# Worked solution: matching the mean nearest-neighbour distance of WMo (P2/m) by choice of biaxial strain in the (001) plane

Here I determine the biaxial strain in the (001) plane at which WMo (P2/m) reaches a mean nearest-neighbour distance of 2.7000 Å, within 0.0020 Å, by calculation with PBEsol in VASP. For the calculations, I am limited to 0, +1, +2 and +3 %.

The first run, at 0 %, gives 2.7175 Å. Starting from the extreme setting gave a value that is too high, so I move inward to +2 %. The result is 2.6838 Å. The straight line through the last two runs crosses the target at about +1.0 %. I therefore calculate at +1 %, the nearest setting, which yields 2.7003 Å. This satisfies the tolerance, so no further run is needed.